The aim of this search is to find which of 12 films with (110) faces has an ionisation energy of 6.9 eV, within 0.1 eV. The ionisation energy is calculated with MS2 in VASP for one candidate at a time. The crystal structures were not relaxed with the method used for the properties but, in a preceding step, with PBEsol. Earlier calculations give the band gap for each candidate, as shown in the following table.

```
candidate       crystal structure                     film  band gap (eV)
ZnSnP2(110)                 I-42d                    7.9 Å           0.82
CdGeAs2(110)                I-42d                    6.3 Å           0.42
SiS2(110)                   I-42d                    7.6 Å           2.68
Cu5Br2Cl3(110)                  –   9 Å, Br at the surface           1.25
GePbSeS(110)               Pmn2_1                    7.6 Å           0.74
SiGe(110)             zinc blende         17.7 Å, H-capped           1.21
InCuSe2(110)                I-42d                    6.1 Å           0.70
RuS2(110)                    Pa-3                    7.9 Å           0.36
BN(110)               zinc blende                    5.1 Å           3.05
AlAs(110)             zinc blende                   14.1 Å           1.12
BC2N(110)                  P222_1                    5.1 Å           1.80
CdTe(110)                       –  14 Å, Te at the surface           1.52
```

Earlier results for films with (110) faces indicate that a larger band gap mostly goes together with a higher ionisation energy. The choice of candidates was based on this.

For ZnSnP2(110), the first candidate, the ionisation energy is 5.3 eV. Since the result lies below the target, the next candidate should have a larger band gap. This is SiS2(110), with 2.68 eV, and its calculation gives 6.9 eV. The result agrees with the target of 6.9 eV within the tolerance, and the search among the crystals ends here.